On the shear strain between [1-100] and [11-20] required for a chosen mean nearest-neighbour distance in WMoTe2S2 (P3m1)

At which shear strain between [1-100] and [11-20] does the mean nearest-neighbour distance of WMoTe2S2 (P3m1) reach 2.552 Å, within 0.001 Å? Calculations with optB88-vdW in CP2K are used to find out. No setting other than 0, +2.25, +4.5 and +6.75 % is available for a run.

The first run, at +2.25 %, gives 2.543 Å. The result lies below the target. To learn which way to move, a second run is made at +6.75 %. It gives 2.527 Å. A linear estimate from the last two results puts the target near -0.3 %. The closest setting available, 0 %, gives 2.552 Å. This is within the tolerance, and the search ends.